To find the pressure at which FeCoNiPt (Pmmm) has a lattice parameter c of 3.7434 Å (within 0.0020 Å), calculations were run with PBE using VASP. The settings covered by the runs are 0, 1.5, 3, 4.5 and 6 GPa. No other settings can be checked with this data.

The first run, at 4.5 GPa, gives 3.7158 Å. So far the value is too low. It is known that pressure usually shortens the lattice parameters. This points to 1.5 GPa as the next setting, and the run there gives 3.7333 Å. Drawing a straight line through the last two results puts the target near -0.2 GPa. The closest setting that can be used is 0 GPa, and it gives 3.7424 Å. That lies close enough to the target of 3.7434 Å, so no further runs are needed.